At which thickness of a film with (110) faces does the band gap of SrCaSbI (P4/mmm) reach 0.767 eV, within 0.030 eV? Calculations with HSE06+D4 in the unnamed plane-wave code are used to find it. Geometries were taken from a prior relaxation with PBEsol. Calculations are limited to 6.6, 9.9, 13.2 and 16.5 Å.

The search begins at 6.6 Å, which gives 1.460 eV.

Because the first run sat at the edge of the range and its value was too high, the search can only move in one direction. 9.9 Å is next and yields 1.023 eV.

The last step went in the right direction but not far enough. The next run, at 16.5 Å, goes further and gives 0.761 eV.

That meets the target of 0.767 eV. Search complete.

For reference, the runs described so far, in the order they were made:

\begin{tabular}{lr}
\hline
thickness (Å) & band gap (eV) \\
\hline
6.6 & 1.460 \\
9.9 & 1.023 \\
16.5 & 0.761 \\
\hline
\end{tabular}